### Which of the crystals that contain phosphorus has the wanted minimum direct gap

Which of 11 crystals that contain phosphorus has a minimum direct gap of 2.2 eV, within 0.1 eV? The minimum direct gap is calculated for one candidate at a time. The calculations use r2SCAN+D3(BJ)-ATM in the unnamed code. For each candidate, the formation energy has already been calculated. The values are collected below.

```
candidate         formation energy (eV/atom)
In5As4P (I-4)                        -0.3697
Al2InAsP2 (P3m1)                     -0.5598
LiPTeO6 (Imma)                       -1.5948
ZnSnAsP (R3m)                        -0.2233
In2AsP (Pmn2_1)                      -0.3658
CsCd4P3 (R-3m)                       -0.2902
MgCdSn2P4 (I-4)                      -0.2918
AlIn5As2P4 (Cm)                      -0.4158
In4AsP3 (P3m1)                       -0.3580
AlBPN (P3m1)                         -0.8943
ZnAlPS (R3m)                         -0.8898
```

Earlier results for crystals that contain phosphorus show a trend. Those with a higher formation energy mostly have a smaller minimum direct gap. This guides the choice.

First comes AlIn5As2P4. Its result is 1.2 eV. Too low. The next candidate needs a lower formation energy. That is ZnAlPS, at -0.8898 eV/atom. Its result is 2.6 eV. Too high. The next candidate needs a higher formation energy. That is Al2InAsP2, at -0.5598 eV/atom. Its result is 2.3 eV. This crystal meets the target of 2.2 eV. The search is complete.